Which of 10 films with (110) faces that contain palladium has a net spin moment per atom of 0.995 μB, within 0.040 μB? The net spin moment per atom is calculated for one candidate at a time, with PBEsol in VASP 6.6.1. The following table shows the density of states near the Fermi level for each candidate, taken from earlier calculations.

| candidate | crystal structure | film | DOS within 0.2 eV of the Fermi level (states/eV per atom) |
|---|---|---|---|
| MnCoNiPd(110) | Pmm2 | 6.3 Å | 1.0 |
| Ti3Au2Pd(110) | – | 7 Å, Pd at the surface | 1.2 |
| CoNiPdPt(110) | P4mm | 3.8 Å | 1.6 |
| Co4CuPd(110) | – | 7 Å, Cu at the surface | 0.9 |
| CoNiPd2(110) | Pmm2 | 6.4 Å | 1.3 |
| Ni4PdPt(110) | – | 8 Å, Pd at the surface | 1.7 |
| MnFePdSi(110) | – | 8 Å, Fe at the surface | 0.7 |
| CoNiPd(110) | I4mm | 9.2 Å | 1.2 |
| Co3PdPt2(110) | – | 11 Å, Pd at the surface | 1.3 |
| MnCrNiPd(110) | – | 8 Å, Cr at the surface | 1.2 |

Earlier results for films with (110) faces that contain palladium show that those with a higher density of states near the Fermi level mostly have a smaller net spin moment per atom. This trend guided the choice of candidates.

First, CoNiPd2(110) is tried. It gives a net spin moment per atom of 0.850 μB.

The value is too low. The search moves to a lower density of states near the Fermi level. CoNiPd(110), with 1.2 states/eV per atom, gives 0.971 μB.

The crystal meets the condition. The search took two runs.